# A search over crystals of space group P4/mmm for a chosen value of volume per atom

Among 11 crystals of space group P4/mmm, we look for one with a volume per atom of 23.402 Å³, within 0.700 Å³. The volume per atom is calculated with r2SCAN in VASP 6.6.1 for one candidate after another.

The following table gives the mean atomic mass of all candidates, known before the search begins.

| candidate | mean atomic mass (u) |
|---|---|
| NaAgSe | 69.94 |
| LaLuSc2O6 | 49.98 |
| La2MgCdAg4 | 105.75 |
| Ba2Zr3SnO9 | 54.07 |
| CsNaAu2 | 137.46 |
| Mn2Ni5Pt | 74.80 |
| Cs2SnPbBr6 | 107.12 |
| FeSi2 | 37.34 |
| ZrNbV2N4 | 42.76 |
| LuAl2InAs4 | 80.43 |
| NbCu6Mo | 71.27 |

For crystals of space group P4/mmm, earlier results suggest that mean atomic mass and volume per atom mostly rise together. A candidate with a higher mean atomic mass is therefore likely to have a larger volume per atom, and we choose accordingly. We begin with Cs2SnPbBr6, for which the calculation gives 40.811 Å³. Too high, then, and so the next candidate should have a lower mean atomic mass. We take LaLuSc2O6 (49.98 u) and find 12.957 Å³. A linear estimate from the last two results points to a mean atomic mass of about 71.41 u. Of those left, NbCu6Mo is nearest at 71.27 u. It gives 12.865 Å³. The value for NbCu6Mo lies further from the target, which the rule of thumb did not predict. So the mean atomic mass is not all that matters, and we go on. Since we are below the target, we choose a crystal with a higher mean atomic mass. La2MgCdAg4, at 105.75 u, gives 23.473 Å³. This value is within the tolerance, so this crystal is the one we wanted.